Calculations with PBEsol in Quantum ESPRESSO were used to find the biaxial strain in the (0001) plane that brings the minimum direct gap of Na2TaNbO6 (R3) to 2.705 eV within 0.020 eV. Structural relaxation was carried out beforehand with PBE. Within this data set, the setting takes the values -3, -1.5, 0, +1.5 and +3 % only.

Starting at 0 %, the calculation gives 2.743 eV. Too high. With only one run, the direction is unknown, so +1.5 % was tried next. The result is 2.663 eV. The target of 2.705 eV lies between the results for the neighbouring settings 0 % and +1.5 %, but neither is within the tolerance. The closest is 0 %, with 2.743 eV. Linear interpolation between the two results reaches the target at about +0.7 %.